### Volume per atom of Li2TiGeO5 (P4/nmm) as a function of pressure

The question addressed here is at which pressure the volume per atom of Li2TiGeO5 (P4/nmm) comes to 10.525 Å³, allowing a deviation of 0.070 Å³. Calculations with PET-OMat-S, run in UPET, are used to answer it. The settings available for runs are 0, 5, 10 and 15 GPa, and each run uses exactly one of them.

The search begins at 0 GPa, where the result is 11.154 Å³. The value so far was too high, and since pressure lowers the volume per atom, the search moved to 10 GPa, which gave 10.131 Å³. From a straight line through the previous two points, the target should lie at about 6.1 GPa. The run at 5 GPa, the closest setting available, returns 10.562 Å³. As this lies within the tolerance of the target, the search ended at this point.